## Selecting from crystals that contain magnesium by minimum direct gap

We look for a crystal among 8 crystals that contain magnesium whose minimum direct gap is 2.887 eV, to within 0.050 eV. Each candidate is calculated in turn with HSE06@PBE, using GPAW 26.7.0. Before these calculations, all structures were relaxed with LDA. For all candidates, the mean atomic mass is known in advance. The values are as follows.

```
candidate   structure  mean atomic mass (u)
Mg5ZnO6         P-3m1                  23.6
MgZn2Te3         Imm2                  89.6
MgZnSe2           R3m                  61.9
Cs2MgPbBr6       Pmm2                  97.7
MgZn2Se3         Imm2                  65.3
MgZn2O3          Imm2                  33.8
MgZn2S3          Imm2                  41.9
MgZn2CdO4        Pmm2                  41.4
```

The choice of candidates is guided by earlier results for crystals that contain magnesium, in which a higher mean atomic mass mostly came with a smaller minimum direct gap.

The search begins with MgZn2S3. Its calculated minimum direct gap is 3.842 eV.

That is above the target, so we choose MgZn2Se3, whose mean atomic mass of 65.3 u is higher. It gives 2.855 eV.

Since this is within the tolerance of the target, no further crystals need to be examined.